At what shear strain between [010] and [100] is the band gap of SrIn2S4 (Cccm) 2.124 eV, to within 0.005 eV? We find out with PW91 calculations in SIESTA 5.4.2. These calculations use structures relaxed earlier with PBE. Runs are possible only at 0, +1.5, +3 and +4.5 %.

We start at 0 % and get 2.220 eV. The opening run takes an extreme setting. Its value comes out too high, so only the settings on one side stay in play. Next is +3 %, which gives 2.158 eV. By a straight line through the two latest runs, the target falls at about +4.6 %. The closest setting, +4.5 %, yields 2.121 eV. That is within the tolerance. The search ends after three runs.